### Matching an effective hole mass within crystals that contain fluorine

Target: an effective hole mass of 1.256 mₑ ± 0.200 mₑ, among 11 crystals that contain fluorine. Each effective hole mass is calculated individually with PBE in VASP 6.6.1. The minimum direct gap of each candidate is known from earlier calculations:

```
candidate,structure,minimum direct gap (eV)
BaBIF4,F-43m,4.982
CaPbF4,P4/mmm,4.799
Cs4RbBr2F3,P4/mmm,4.130
CaF2,rutile,6.733
Al4As3F3,Cm,1.895
RbCd2BO3F2,R32,2.979
Mg3PbF8,Pm-3m,4.982
Na3ScBr4F2,I4/mmm,3.570
Tl3BrF2,P-6m2,2.074
Li4AuF5,R-3m,1.075
BaSrCl2F2,Imma,5.678
```

The choice of candidate follows a trend seen in earlier results for crystals that contain fluorine: a larger minimum direct gap mostly comes with a larger effective hole mass.

Starting with RbCd2BO3F2, we obtain an effective hole mass of 2.258 mₑ.

Too high. The next candidate, Al4As3F3, has a smaller minimum direct gap of 1.895 eV and gives 0.303 mₑ.

A straight line through the last two results puts the target at a minimum direct gap of about 2.423 eV. Of the remaining candidates, Tl3BrF2 comes nearest (2.074 eV) and gives 0.407 mₑ.

No untried candidate has a minimum direct gap between 2.074 eV and 2.979 eV, which is where the results and the search rule place the wanted crystal. The search therefore stops after three runs. Of all results, the one for Tl3BrF2 came closest, at 0.407 mₑ.